**Which of the crystals of two elements has the wanted effective electron mass**

Goal: find, among 12 crystals of two elements, a crystal whose effective electron mass is 0.872 mₑ within 0.020 mₑ. Calculations use r2SCAN in the unnamed code, one candidate at a time. Previous calculations give these band gaps for the candidates.

| candidate | band gap (eV) |
|---|---|
| RuS2 (Pa-3) | 0.9 |
| GeO2 (P6_222) | 4.0 |
| HfO2 (P4_2/nmc) | 5.3 |
| SnC7 (P-43m) | 1.6 |
| ZnP2 (Pna2_1) | 1.7 |
| SiO2 (P6_222) | 6.3 |
| SiO2 (C222_1) | 6.3 |
| GeSe2 (P6_222) | 0.4 |
| Nb2O5 (Pmmn) | 2.8 |
| RbO (Immm) | 2.3 |
| CuI (zinc blende) | 1.7 |
| GeC (zinc blende) | 1.9 |

Within crystals of two elements, earlier results mostly pair a larger band gap with a larger effective electron mass. The selection follows this.

For ZnP2, the first candidate, the calculated effective electron mass is 0.487 mₑ. Too low. Next is HfO2, which has a larger band gap (5.3 eV), giving 0.876 mₑ. This is the crystal we were looking for, so the search stops here.